Screening crystals of space group P4mm for a target density of states near the Fermi level

From a set of 10 crystals of space group P4mm, a crystal with a density of states near the Fermi level of 0.22 states/eV per atom is sought, with a tolerance of 0.01 states/eV per atom. The density of states near the Fermi level is computed for one candidate at a time using LDA in GPAW. All calculations were performed on structures that had been relaxed beforehand with r2SCAN+rVV10.

The table below gives the known mean atomic mass of every candidate.

```
candidate  mean atomic mass (u)
MgCdCu2O4                 40.98
CdPbSe2                  119.39
GaAuO2                    74.67
CdGeSe2                   85.75
Cd4TeSeS2                 90.04
CuSnO2                    53.56
ZnGeSe2                   73.99
CdSnSe2                   97.27
GaCuO2                    41.32
V2TeI2O                   83.21
```

Earlier results for crystals of space group P4mm show that those with a higher mean atomic mass mostly have a lower density of states near the Fermi level. This relation is used to guide the choice of candidates.

The search begins with V2TeI2O. Its density of states near the Fermi level is calculated to be 0.92 states/eV per atom. Since the result exceeds the target, the next candidate should have a higher mean atomic mass. CdPbSe2, at 119.39 u, is selected and yields 0.17 states/eV per atom. As the result is too low, a candidate with a lower mean atomic mass is taken next. For CdSnSe2 (97.27 u), the calculation gives 0.22 states/eV per atom. This crystal meets the criterion, and no further candidates need to be examined.